Biaxial strain in the (100) plane as a control on the volume per atom of Al2In4SbAs5 (Cm)

We ask at which biaxial strain in the (100) plane the volume per atom of Al2In4SbAs5 (Cm) reaches 27.76 Å³, within 0.07 Å³, and answer with PBEsol calculations in GPAW. Here the calculation accepts only a few settings, namely -2, -1, 0, +1 and +2 %.

At 0 %, our first run yields 27.18 Å³. The value so far is too low. Since stretching a crystal usually gives it more volume, we move to +1 %, which gives 27.54 Å³.

The last two runs, joined by a straight line, put the target at about +1.6 %. We take +2 % as the nearest setting and find 27.91 Å³. No available setting meets the tolerance. The target of 27.76 Å³ falls between +1 % and +2 %, of which +2 % comes closer with 27.91 Å³. Interpolating linearly between them, we expect the target at roughly +1.6 %.

For reference, the table sets out all the runs so far, from first to last.

| strain (%) | volume per atom (Å³) |
|---|---|
| 0 | 27.18 |
| 1 | 27.54 |
| 2 | 27.91 |